Dependence of the volume per atom of TaNbN2 (Pmma) on strain along [010] under uniaxial stress

Calculations with PET-OMat-S in UPET 0.3.1 are used to find the strain along [010] under uniaxial stress that gives TaNbN2 (Pmma) a volume per atom of 10.810 Å³, with a tolerance of 0.005 Å³. Runs are available at -1, -0.5, 0, +0.5 and +1 % and at no intermediate or further settings.

Starting at 0 %, the calculated value is 10.835 Å³. So far the result is too high. From physics, stretching a crystal usually gives it more volume. Accordingly, −1 % was run next, and it gave 10.786 Å³. The straight line through the two most recent results crosses the target at about −0.51 %. At −0.5 %, the nearest setting available, the result is 10.810 Å³. The result is within the tolerance, which ends the search. In total, three runs were needed.